### A worked search: the elastic constant C33 of crystals of space group P-3m1 that contain oxygen

Which of 12 crystals of space group P-3m1 that contain oxygen had an elastic constant C33 of 284.77 GPa, within 10.00 GPa? To find out, we calculated the elastic constant C33 of one candidate at a time, using SevenNet-l3i5+D3(BJ) in SevenNet 0.13.0.

Before starting, we collected the formation energy of every candidate from earlier calculations, as shown in the following table.

```json
[
  {"candidate": "LaScAl2O6", "formation energy (eV/atom)": -3.1855},
  {"candidate": "AlGaCu2O4", "formation energy (eV/atom)": -1.7197},
  {"candidate": "Mg2GeO4", "formation energy (eV/atom)": -2.3683},
  {"candidate": "ScAlCu2O4", "formation energy (eV/atom)": -2.1789},
  {"candidate": "ScAl2GaO6", "formation energy (eV/atom)": -2.8988},
  {"candidate": "ZnAl2SnO6", "formation energy (eV/atom)": -2.1704},
  {"candidate": "LuScAl2O6", "formation energy (eV/atom)": -3.3730},
  {"candidate": "YGa2InO6", "formation energy (eV/atom)": -2.2761},
  {"candidate": "GaInCu2O4", "formation energy (eV/atom)": -1.2026},
  {"candidate": "AlGa2InO6", "formation energy (eV/atom)": -2.0468},
  {"candidate": "Sr5Ta2Nb2O15", "formation energy (eV/atom)": -3.0157},
  {"candidate": "AlInCu2O4", "formation energy (eV/atom)": -1.5273}
]
```

From earlier results we knew that, for crystals of space group P-3m1 that contain oxygen, the elastic constant C33 mostly rose with the formation energy. So when we needed a higher elastic constant C33, we looked at candidates with a higher formation energy. We started with AlInCu2O4. Its elastic constant C33 was 471.78 GPa. We were above the target. Following the rule of thumb, we tried Mg2GeO4, whose formation energy of -2.3683 eV/atom is lower. The result was 326.01 GPa. Too high. We moved to a crystal with a lower formation energy and chose ScAl2GaO6, at -2.8988 eV/atom. Its result was 327.26 GPa. Here the rule of thumb failed: the result for ScAl2GaO6 was further from the target than before. Other things besides the formation energy played a part, so we went on. We were above the target. Following the rule of thumb, we tried LaScAl2O6, whose formation energy of -3.1855 eV/atom is lower. The result was 277.79 GPa. That was close enough, and we had found the crystal we were after.